# Setting the biaxial strain in the (100) plane to get the target volume per atom for Co2Ni2PdPt3 (Pmm2)

To see where the volume per atom of Co2Ni2PdPt3 (Pmm2) comes to 13.193 Å³ within 0.020 Å³, I varied the biaxial strain in the (100) plane and calculated each case with PBE in VASP. The settings available to me are -3, -2, -1 and 0 %, and nothing in between.

At 0 %, the first result was 13.418 Å³. The last result was too high, and since stretching a crystal usually gives it more volume, -2 % was the sensible next setting. That run gave 13.198 Å³. That falls within the tolerance, so I did not need further runs. It took two runs in all.